## A crystal with the wanted Young's modulus among crystals that contain niobium

Which of 14 crystals that contain niobium has a Young's modulus of 123.9 GPa, to within 10.0 GPa? I answer it with PET-OMat-S in UPET, one candidate after another.

The formation energy of each candidate is known from earlier calculations and appears in the table below.

| candidate | structure | formation energy (eV/atom) |
|---|---|---|
| Nb3Al8 | C2/m | −0.361 |
| NbWSi2 | R-3m | 0.154 |
| Nb8Ni2SiSb | P422 | −0.171 |
| Nb2AgRu3 | R-3m | 0.233 |
| Ta3NbN4 | Pmm2 | −1.185 |
| NbRh3 | Cu3Au type | −0.508 |
| Nb5Cr4W | P4/mmm | 0.064 |
| HfTa2Nb2N5 | R-3m | −1.094 |
| Zr4Nb2C3N3 | Pm | −1.253 |
| TaNb2Al7Ni2 | Cm | −0.302 |
| TaNb2C3 | P2/m | −0.563 |
| Nb2SnC | P6_3/mmc | −0.465 |
| TaNbW2 | Cmm2 | −0.035 |
| Mg2NbAlS6 | R3 | −1.065 |

Earlier results for crystals that contain niobium show that those with a higher formation energy mostly have a lower Young's modulus, and I use that to guide the choice. My first calculation is for TaNb2Al7Ni2 and gives 197.8 GPa. The value is too high. Next is Nb5Cr4W, with a higher formation energy of 0.064 eV/atom, and it gives 117.2 GPa. That is within the tolerance, so this is the crystal the search was for.